# Locating, among crystals of two elements, a crystal of given mean nearest-neighbour distance

The question here is which of 14 crystals of two elements has a mean nearest-neighbour distance of 2.676 Å, to within 0.030 Å. I calculated the mean nearest-neighbour distance of the candidates one after another with SevenNet-0, using SevenNet 0.13.0. The candidates and their known mean atomic masses are shown in the table below.

```
candidate	structure	mean atomic mass (u)
MgO	CsCl type	20
NiCu	Cmmm	61
TiW3	P2/m	150
CoPt	R-3m	127
Ta6In5	P6_3/mmc	151
LaAu	Cmcm	168
ZrO2	C2/m	41
Si5C	P3m1	25
LuNi5	P6/mmm	78
TiSi2	Cmcm	35
TaMo	CsCl type	138
Pd2Pt	I4/mmm	136
NbW	CsCl type	138
Mg2Sb	antifluorite	57
```

Within crystals of two elements, earlier calculations show that the mean nearest-neighbour distance mostly rises together with the mean atomic mass, such that a higher mean atomic mass means a larger mean nearest-neighbour distance. The search followed this trend.

1. My first calculation was for LuNi5, giving 2.470 Å.
2. That is too low. Moving to a higher mean atomic mass, I calculated CoPt, whose mean atomic mass is 127 u, and found 2.665 Å.

With this result inside the tolerance, I identified this crystal as the one sought.